The aim was to find the share of P replaced by As at which the lattice parameter c of Au2P3 (C2/m) came to 4.7091 Å, within 0.0030 Å. The runs used PBEsol in VASP. Only a fixed set of settings was available for the simulations: 0, 5.56, 8.33 and 16.67 %.

The search began at 0 %, which gave 4.6676 Å. Since the first run, at one end of the settings, had landed too low, the remaining candidates all lay on one side of it. The calculation at 5.56 % followed and returned 4.7020 Å. Since the last step had not gone far enough, a run at 16.67 % followed. It gave 4.7564 Å. The target lay between the results at 5.56 % and 16.67 %, so the next run was at 8.33 %, between them. It gave 4.7096 Å. This result fell within the tolerance, so no further runs were needed. In all, the search took four runs. An interpolation between the runs put the exact value of 4.7091 Å at about 8.15 %.